### Determination of the share of Cd replaced by Zn at which CdTe (zinc blende) attains a target density

Calculations with LDA in the unnamed code were used to establish the share of Cd replaced by Zn at which CdTe (zinc blende) attained a density of 6.051 g/cm³, with a tolerance of 0.002 g/cm³. The grid of settings comprised 0, 25, 50, 75 and 100 % only.

A first calculation was made at 0 % and gave 6.057 g/cm³. The starting run was made at the end of the available range, and its value was too high. Only settings on one side were left, and 50 % was tried next. It gave 6.031 g/cm³.

With the target between the values obtained at 0 % and 50 %, a run at the intermediate setting 25 % was performed, yielding 6.052 g/cm³. With 6.052 g/cm³ at 25 %, the target was reached after three runs.

All runs described above are listed in the table below in the order in which they were performed.

```
share replaced (%)  density (g/cm³)
0                             6.057
50                            6.031
25                            6.052
```